Among 12 crystals that contain strontium, the one with a volume per atom of 13.696 Å³, within 0.500 Å³, was sought by calculating one candidate after another with SevenNet-l3i5 in SevenNet 0.13.0. Known values of the mean atomic mass for all candidates are collected in the following table.

| candidate | mean atomic mass (u) |
|---|---|
| Sr2LaTaO6 (Pmm2) | 59 |
| Ba2SrHf4PbO12 (I4/mmm) | 74 |
| Sr2HfTiO6 (I4/m) | 50 |
| SrSc2ZrO6 (I-42m) | 36 |
| Sr2ZrRuO6 (Pmna) | 46 |
| SrTiO3 (P4/mbm) | 37 |
| Sr2Cd5Pt5 (P-6m2) | 143 |
| Sr2ZrPbO6 (P4/mmm) | 57 |
| SrSi (Cmcm) | 58 |
| Ba2SrNb3O9 (Cmmm) | 52 |
| Sr2Sc2As2C (P-6m2) | 61 |
| SrCuBiSe3 (Cmcm) | 100 |

Since earlier results for crystals that contain strontium mostly pair a higher mean atomic mass with a larger volume per atom, candidates were chosen with this in mind. For SrCuBiSe3, the first candidate, the calculated volume per atom is 25.620 Å³. The value is too high, which points to a crystal with a lower mean atomic mass, and SrTiO3, whose mean atomic mass is 37 u, yields 12.267 Å³. From a straight line through the last two results, the target should lie at a mean atomic mass of about 44 u. Among the remaining crystals, Sr2ZrRuO6, at 46 u, is closest and gives 13.499 Å³. This is the crystal the search was looking for, so no further candidates were examined.